# Finding the biaxial strain in the (111) plane that gives ZrCu (CsCl type) the wanted density

The question here is which biaxial strain in the (111) plane gives ZrCu (CsCl type) a density of 7.186 g/cm³, within 0.010 g/cm³, and we settled it with PBE calculations in GPAW. Calculations are available only at -1, 0, +1 and +2 %, so the answer is limited to these settings.

We started at −1 %, which gives 7.415 g/cm³.

The value so far is too high, and since stretching a crystal usually lowers its density, the next run moved to 0 %, which gave 7.344 g/cm³.

A linear estimate from the last two runs points to about +2.2 %. We used +2 %, as near to this as possible, and found 7.189 g/cm³.

The target, 7.186 g/cm³, is thus reached within the tolerance after three runs, and the search ends.